The question here is which share of Li replaced by Ag gives Li2PdH2 (I4/mmm) a density of 6.8 g/cm³, within 0.3 g/cm³. I calculated it with r2SCAN in GPAW 26.7.0. I have 0, 25, 50, 75 and 100 % to choose from when setting up runs, and nothing in between.

Starting at 0 %, I get 4.1 g/cm³. The next run uses 50 % and gives 6.8 g/cm³. I chose it because the first run, made at the extreme setting, gave a result that was too low, so only settings on one side were left. This meets the target of 6.8 g/cm³ within the tolerance, and I stopped after two runs.